**Which of the crystals of three elements has the wanted band gap**

Which of the 8 crystals of three elements has a band gap of 3.2 eV, within 0.1 eV? We calculate the band gap of one candidate after another with B3LYP in the unnamed code. The crystal structures had been relaxed beforehand with a different method, PBEsol.

The mean atomic mass is already known for every candidate and is listed below:

| candidate | structure | mean atomic mass (u) |
|---|---|---|
| W2MoO9 | Cmmm | 50.64 |
| CdHg4S5 | I-4m2 | 107.51 |
| Li2SO4 | Fddd | 15.71 |
| K2TeCl6 | Fm-3m | 46.50 |
| HfGe2N4 | Cc | 54.25 |
| GaAlN2 | R-3m | 31.18 |
| ZnHg4S5 | I-4m2 | 102.80 |
| CuScO2 | P6_3/mmc | 35.12 |

For crystals of three elements, earlier results indicate that the mean atomic mass and the band gap mostly move in opposite directions, with a higher mean atomic mass going with a smaller band gap. We let this guide the search.

For the first candidate, W2MoO9, the calculation gives 1.7 eV. The value is too low. A lower mean atomic mass should help, so we take CuScO2, whose mean atomic mass is 35.12 u, and obtain 4.1 eV. Drawing a straight line through the last two results, we expect the target near a mean atomic mass of 40.94 u. The closest remaining candidate is K2TeCl6 (46.50 u), which yields 3.6 eV. After three runs, the search stops without finding the crystal it was meant to find. The rule behind the search and the values obtained so far place the wanted mean atomic mass between 46.50 u and 50.64 u, but no remaining candidate has a mean atomic mass in that range. Of the crystals computed, K2TeCl6 came closest, with 3.6 eV.